Using the unnamed code with r2SCAN+rVV10, the substitution energy is calculated for candidates from 13 indium-doped crystals that contain oxygen, one at a time, until one reaches 2.1 eV within 0.3 eV.

The candidates and their distance to the site's neighbours, as obtained in earlier calculations, are tabulated below.

```
candidate   crystal structure                      defect  mean distance to neighbours (Å)
MgZnGeSnO6                 R3  In-doped, cell of 40 atoms                           2.0970
Cu2O                    Pn-3m  In-doped, cell of 48 atoms                           2.3251
BiVO4                  I4_1/a  In-doped, cell of 24 atoms                           2.3259
Zn3CdO4                    Cm  In-doped, cell of 32 atoms                           2.0815
PbO2                     Pbcn  In-doped, cell of 24 atoms                           2.1556
SrSnB2O6                  R-3  In-doped, cell of 40 atoms                           2.1379
SnO                    P4/nmm  In-doped, cell of 32 atoms                           2.3163
MoO3                   P2_1/m  In-doped, cell of 32 atoms                           2.0910
Sr2SnO4                  Cmce  In-doped, cell of 28 atoms                           2.1101
MgGa2O4                  Imma  In-doped, cell of 56 atoms                           2.0349
BaLa2PdO5              P4/mbm  In-doped, cell of 36 atoms                           2.0431
Mg2SiO4                 P-3m1  In-doped, cell of 42 atoms                           2.0330
Mg3Zn2O5               I4/mmm  In-doped, cell of 50 atoms                           2.1747
```

Earlier results for indium-doped crystals that contain oxygen show that those with a larger distance to the site's neighbours mostly have a lower substitution energy, and this guides the choice of candidates.

Starting with In-doped Zn3CdO4 gives a substitution energy of 0.3 eV. The result lies below the target. The next choice, In-doped Mg2SiO4, has a smaller distance to the site's neighbours of 2.0330 Å and gives 7.7 eV. Since the result is above the target, In-doped BaLa2PdO5 is chosen next for its larger distance to the site's neighbours of 2.0431 Å. Its result is 0.9 eV. This is too low, so a crystal with a smaller distance to the site's neighbours comes next: In-doped MgGa2O4, whose distance to the site's neighbours is 2.0349 Å. It gives 1.1 eV. No crystal meeting the requirement was identified. The results gathered so far, together with the selection rule, indicate a distance to the site's neighbours in the range 2.0330 Å to 2.0349 Å. There is no untried candidate in that range. Of the crystals examined, In-doped MgGa2O4 came nearest, at 1.1 eV.